# Locating a target degree of spin polarisation near the Fermi level within a set of crystals of space group P-6m2 that contain arsenic

The aim was to identify, among 8 crystals of space group P-6m2 that contain arsenic, a crystal whose degree of spin polarisation near the Fermi level is 25 % to within 2 %, with each candidate calculated in turn by PBEsol in GPAW. The table below gives the known mean atomic mass for all candidates.

| candidate | mean atomic mass (u) |
|---|---|
| Fe2AsCl | 55.52 |
| Mn2AsP | 53.94 |
| Ca3TiAs2C | 47.14 |
| Fe2AsBr | 66.63 |
| Mn2AlAs3 | 60.27 |
| Mn2SbAs | 76.64 |
| MgNiAsCl | 48.34 |
| Mn2AsN | 49.70 |

For crystals of space group P-6m2 that contain arsenic, earlier results indicate that the degree of spin polarisation near the Fermi level is mostly higher where the mean atomic mass is higher. We use this to guide the choice.

The search starts with Mn2AsN, which yields a degree of spin polarisation near the Fermi level of 5 %. As the result is too low, Mn2AlAs3 was taken next because of its higher mean atomic mass, 60.27 u, and it gives 26 %. After two runs, Mn2AlAs3 yields 26 %, which satisfies the target.